This section asks which pressure gives HfWMo2N4 (P3m1) a volume per atom of 10.557 Å³, within 0.010 Å³. Each run is a MACE-MPA-0 calculation in MACE 0.3.16. We can run calculations at 0, 2.5, 5, 7.5 and 10 GPa, and at no other settings.

Our first run is at 7.5 GPa and gives 10.339 Å³. So far the value is too low. Since pressure lowers the volume per atom, the next run moves to the side that this points to, with 2.5 GPa, and gives 10.480 Å³.

From a linear estimate based on the last two runs, the target lies at about -0.2 GPa. Running at 0 GPa, the nearest available setting, yields 10.556 Å³. With the result inside the tolerance around the target of 10.557 Å³, the search is complete.

The following table brings together each of the runs described above, kept in their original order.

| pressure (GPa) | volume per atom (Å³) |
|---|---|
| 7.5 | 10.339 |
| 2.5 | 10.480 |
| 0 | 10.556 |